I looked for the strain along [0001] under uniaxial stress that brings the density of GaTlAsP (P3m1) to 6.28 g/cm³, within 0.01 g/cm³, using PBEsol in VASP 6.6.1. The calculations can only be done at -2, -1, 0, +1 and +2 %. Any answer has to come from that set.

First run: 0 %, giving 6.36 g/cm³. As the value is too high and stretching a crystal usually lowers its density, the search shifts to +2 %. That run gave 6.29 g/cm³. Good enough, as it's inside the tolerance, and the search ends there.